## Picking one of the crystals that contain tellurium by its band gap

The search runs over 16 crystals that contain tellurium. The target band gap is 2.203 eV, within 0.090 eV. One candidate at a time gets an mBJ calculation in VASP. The structures were relaxed beforehand. That was done with PBEsol.

The mean atomic mass is available for all candidates. Here are the values:

\begin{tabular}{lrr}
\hline
candidate & structure & mean atomic mass (u) \\
\hline
ZnHg3Te4 & P-43m & 147.2 \\
Te5Se & P1 & 119.5 \\
NaBiTeSe & P3m1 & 109.6 \\
K2Ag2TeSe & P4mm & 83.4 \\
Zn4Te2SeS & C2 & 78.5 \\
Hg4TeSeS2 & Pm & 134.1 \\
Ge4SnTe2Se3 & R3m & 90.1 \\
MgTeO4 & Cmcm & 36.0 \\
Ag4TeO5 & P-1 & 63.9 \\
Cd4TeSeS2 & P3m1 & 90.0 \\
Zn4Te2SeS & P1 & 78.5 \\
MgCd4Te3Se2 & I-4m2 & 101.5 \\
Pb2TeSe & P-4m2 & 155.2 \\
TeSO6 & R-3 & 32.0 \\
SnTeO4 & Cmmm & 51.7 \\
Cd4Te3Se & P-4m2 & 113.9 \\
\hline
\end{tabular}

Earlier results give us a hint for crystals that contain tellurium. Those with a higher mean atomic mass mostly have a smaller band gap. We let this guide the choice.

First up is Cd4Te3Se, which gives 1.720 eV. Too low. We move to Ge4SnTe2Se3, whose mean atomic mass is lower at 90.1 u. That gives 0.432 eV. The rule of thumb fails for Ge4SnTe2Se3. Its result is further from the target. The mean atomic mass is only part of the picture. We fell short. So we pick TeSO6, which has a lower mean atomic mass of 32.0 u. The result is 2.471 eV. Draw a straight line through the last two results. It puts the target at a mean atomic mass of about 39.6 u. Of the crystals left, MgTeO4 comes nearest, at 36.0 u. It gives 3.855 eV. With MgTeO4, we got further from the target. The rule of thumb did not hold here. The mean atomic mass clearly is not the whole story. Being above the target, this calls for a higher mean atomic mass. K2Ag2TeSe, at 83.4 u, gives 1.958 eV. Below target. We go to Zn4Te2SeS (C2), with its lower mean atomic mass of 78.5 u, and get 2.219 eV. This is close enough to 2.203 eV. So this crystal is the one we wanted.